## A target density among crystals that contain lithium

The aim is a density of 2.1 g/cm³ (within 0.2 g/cm³) among 12 crystals that contain lithium. PBEsol calculations in GPAW treat one candidate at a time. Each candidate's mean atomic mass, available beforehand, is tabulated below.

| candidate | mean atomic mass (u) |
|---|---|
| NaLi2Pb (Heusler) | 61 |
| Li2NbBiSe6 (P4/m) | 79 |
| LiYCu4 (F-43m) | 58 |
| LiZn2 (P6/mmm) | 46 |
| LiCoO2 (R-3m) | 24 |
| Li2MgSnSe3S (Pc) | 53 |
| LiAg2Bi (Heusler) | 108 |
| LiAlS2 (R3m) | 25 |
| Li2Mg (cubic Laves) | 13 |
| Cs2LiBiCl6 (P4/mmm) | 69 |
| LiBeP (P4/nmm) | 16 |
| Sr2Li2TeC (Pmn2_1) | 55 |

Among crystals that contain lithium, a higher mean atomic mass has mostly gone with a higher density in earlier results. The choice of candidates follows this trend.

We begin with Li2MgSnSe3S, obtaining 3.6 g/cm³. A lower mean atomic mass is needed, and LiAlS2 (25 u) is calculated next, returning 2.1 g/cm³. Matching the target of 2.1 g/cm³, this crystal is the one sought, found after two runs.